For InN (zinc blende) we seek the biaxial strain in the (001) plane that brings its volume per atom to 15.391 Å³, allowing a tolerance of 0.020 Å³. The calculations are run with PBEsol in GPAW. It should be borne in mind that the computations are limited to -2.4, -1.6, -0.8 and 0 %.

We begin at 0 % and obtain 15.435 Å³.

As the current value is too high and stretching a crystal usually gives it more volume, the search moves to -0.8 %. This gives 15.352 Å³.

Between -0.8 % and 0 % there are no further settings, and although their results straddle 15.391 Å³, neither is close enough. We report -0.8 % as the closest, at 15.352 Å³. Drawing a straight line between the two results, the target would be met at about -0.42 %.